## Adjustment of the mean nearest-neighbour distance of Pb (bcc) through the share of Pb replaced by Ag

The share of Pb replaced by Ag at which the mean nearest-neighbour distance of Pb (bcc) reaches 3.4511 Å, within 0.0300 Å, is determined from calculations with r2SCAN in VASP 6.6.1. Runs can be carried out at 0, 25, 50, 75 and 100 % and at no other settings.

The first calculation, at 75 %, gives 2.9685 Å. This value is too low. Since a single run does not show in which direction the setting must be changed, a second calculation is performed at 100 %, which gives 2.8290 Å. The previous step went in the wrong direction, so the next calculation is performed at 50 %, on the other side, and gives 3.1407 Å. Assuming a linear dependence between the last two points, the target would be reached at about 0 %. At 0 %, the nearest setting available, 3.4348 Å is obtained. The result therefore agrees with the target of 3.4511 Å within the tolerance, so no further runs were made. In total, four runs were required.